Finding the biaxial strain in the (0001) plane at which Zn12WMo (R-3m) reaches a target density

To find the biaxial strain in the (0001) plane that gives Zn12WMo (R-3m) a density of 8.4 g/cm³ (within 0.1 g/cm³), I ran a series of PW91 calculations in SIESTA. The set of settings is fixed at -4.5, -3, -1.5 and 0 %, and runs outside that set are not possible.

Starting at 0 %, the calculation gives 7.8 g/cm³. So far the result is too low, and because stretching a crystal usually lowers its density, the search moves to -3 %. That run gives 8.2 g/cm³. Drawing a straight line through the last two points puts the target near -4.5 %. I used -4.5 %, the closest available setting, and got 8.4 g/cm³. This result is close enough to 8.4 g/cm³, and the search ends after three runs.